At which thickness of a film with (11-20) faces does the surface energy of TiVCN (R3m) reach 2.445 J/m², within 0.003 J/m²? This is answered by calculations with MACE-MPA-0 in MACE 0.3.16. The setting can take only the values 4.4, 5.9, 7.4 and 8.8 Å, and each run uses one of these.

Starting at 4.4 Å, the calculation gives 2.742 J/m². An extreme setting was used first, and the value it produced is above the target. Because no setting lies further out, the search proceeds inward to 5.9 Å, which gives 2.512 J/m². The value moved toward the target without reaching it, so we continue to 7.4 Å. The result is 2.446 J/m². This meets the target of 2.445 J/m² within the tolerance. The search is complete.